Finding the pressure that gives Zr3HfO8 (R-3m) a chosen band gap

The band gap of Zr3HfO8 (R-3m) is to reach 3.45 eV within 0.01 eV. The pressure needed is found by calculations with PBEsol in VASP 6.6.1. The available settings are limited to 0, 5, 10 and 20 GPa.

The first run, at 0 GPa, gives 3.36 eV.

The first run used the extreme setting, and its value was too low, so only settings on one side remain. Next is 10 GPa, giving 3.46 eV.

That matches 3.45 eV within tolerance, and the search stops here, after two runs.

Exactly 3.45 eV lies at about 9.00 GPa, interpolated between runs.